The pressure is varied until the volume per atom of RuMoN2 (R-3m) equals 9.48 Å³ to within 0.01 Å³. Each run is a calculation with PBEsol in VASP. Runs can be carried out at 0, 2, 4, 6 and 8 GPa only.

At 0 GPa, the starting point, the calculation returns 9.64 Å³. The present value is too high. As pressure lowers the volume per atom, the appropriate next setting is 2 GPa. The calculation at this setting gives 9.58 Å³. A linear estimate based on the last two results places the target near 5.3 GPa. The run is made at the closest available setting, 6 GPa, and yields 9.48 Å³. This is sufficiently close to 9.48 Å³, and the search concludes at this point.